Our task is to find, among 12 crystals of space group P2_1/c, a crystal whose band gap equals 0.4 eV within 0.1 eV. Calculations with mBJ in VASP 6.6.1 are carried out for one candidate at a time. The geometries were not optimized anew: they had been relaxed beforehand with r2SCAN.

For all candidates, the mean atomic mass is known in advance. The values are as follows.

| candidate | mean atomic mass (u) |
|---|---|
| LuYAl2O6 | 41.4 |
| CaCdC2O6 | 27.3 |
| GeSe2O6 | 36.3 |
| GeTe2O6 | 47.1 |
| LaLuAl2O6 | 46.4 |
| ZrO2 | 41.1 |
| Na2CuF4 | 26.5 |
| BaZrAl2O6 | 37.9 |
| AuO | 106.5 |
| ZrHfO4 | 55.6 |
| GeS2O6 | 25.9 |
| K6Si2O7 | 26.9 |

The choice is guided by a tendency seen in earlier results for crystals of space group P2_1/c: a higher mean atomic mass mostly goes with a smaller band gap.

1. For ZrHfO4, the first candidate, the band gap is found to be 4.8 eV.
2. Since the value is too high, the next candidate should have a higher mean atomic mass. We choose AuO (106.5 u), which gives 0.4 eV.

This crystal is therefore the one sought, and the search ends here.